## Finding the biaxial strain in the (001) plane at which GaAs (zinc blende) reaches a set phonon-limited electron mobility at 300 K in the strained plane

Goal: the biaxial strain in the (001) plane at which the phonon-limited electron mobility at 300 K in the strained plane of GaAs (zinc blende) reaches 7557 cm²/(V s), within 80 cm²/(V s). Calculations use PBEsol in Quantum ESPRESSO 7.5. Mobilities combine HSE06 bands (VASP) with GGA electron–phonon couplings (Quantum ESPRESSO). The available settings are -3, -2, -1 and 0 %. No others can be run.

At 0 %, the first calculation gives 9181 cm²/(V s).

An extreme setting was used for the first run. The value it gave was too high. The search can only move one way from there. −1 % came next. It gave 8941 cm²/(V s).

The last step went the right way but not far enough. The next run is at −2 %. It gives 8598 cm²/(V s).

The value moved toward the target but did not reach it. −3 %, further on, gives 7504 cm²/(V s).

This is within the tolerance. The search ends here.

The table below gives every run described above, in order.

| strain (%) | phonon-limited electron mobility at 300 K in the strained plane (cm²/(V s)) |
|---|---|
| 0 | 9181 |
| −1 | 8941 |
| −2 | 8598 |
| −3 | 7504 |